Finding the thickness of a hydrogen-capped film with (10-10) faces at which GeC (wurtzite) reaches a target electron affinity

To answer at which thickness of a hydrogen-capped film with (10-10) faces the electron affinity of GeC (wurtzite) reaches 1.86 eV within 0.01 eV, runs with PBE+D3(BJ) in GPAW are carried out. Structural relaxation had already been done with PBE, and the calculations use those structures. Within this work, runs are possible at 8.4, 11.3, 14.1 and 16.9 Å and at no other settings.

Starting at 8.4 Å, the calculation gives 1.76 eV. Because the opening run already used the outermost setting and came out too low, the search could move in one direction only. The next run used 14.1 Å, with the result 1.84 eV. Although the last step moved toward the target, it fell short, and 16.9 Å is tried next, giving 1.86 eV. Since this result is close enough to the target of 1.86 eV, the search ends.

In the table below, the runs described above appear in the order in which they were carried out.

| thickness (Å) | electron affinity (eV) |
|---|---|
| 8.4 | 1.76 |
| 14.1 | 1.84 |
| 16.9 | 1.86 |